### Determination of the biaxial strain in the (001) plane that yields a prescribed in-plane stress in GePbSeS (Pm)

At which biaxial strain in the (001) plane does the in-plane stress of GePbSeS (Pm) come to 1.9 GPa, within 0.2 GPa? This is determined below with rev-vdW-DF2 in VASP 6.6.1. The settings considered here are restricted to -2.4, -1.2, +1.2 and +2.4 %.

The first run, at +1.2 %, yields 1.1 GPa.
It is known that more stretching needs more tensile stress. With the current value too low, the calculation was therefore repeated at +2.4 %, which yielded 1.9 GPa.
This lies within the tolerance, and the search was concluded after two runs.